Our question: which of 14 crystals of space group Pm-3m that contain boron has a linear thermal expansion coefficient at 300 K of 5.4 ×10⁻⁶/K, within 0.2 ×10⁻⁶/K? We calculate the linear thermal expansion coefficient at 300 K for one candidate at a time, with PET-OMAD-S in UPET 0.3.1. From earlier calculations, we have the following values of shear modulus.

| candidate | shear modulus (GPa) |
|---|---|
| MgNi3B | 61.93 |
| Sc3SnB | 68.47 |
| Sc3InB | 47.11 |
| YRh3B | 84.54 |
| ScRh3B | 93.84 |
| SrB6 | 116.20 |
| Sc3TlB | 49.04 |
| Sc3PbB | 68.04 |
| CaB6 | 73.48 |
| Ti3PbB | 68.93 |
| LaRh3B | 58.76 |
| Ti3AlB | 85.92 |
| LuRh3B | 73.19 |
| BaB6 | 147.67 |

We can use a trend seen in crystals of space group Pm-3m that contain boron. Those with a higher shear modulus mostly have a smaller linear thermal expansion coefficient at 300 K.

First up: BaB6. We get a linear thermal expansion coefficient at 300 K of 1.8 ×10⁻⁶/K. Since the value is too low, a crystal with a lower shear modulus is chosen next. This is ScRh3B, with 93.84 GPa, and it gives 8.6 ×10⁻⁶/K. From a straight line through the last two results, we expect the target near a shear modulus of 119.17 GPa. Among those left, SrB6 is nearest, with 116.20 GPa. There we get 5.5 ×10⁻⁶/K. This crystal is the one we were looking for.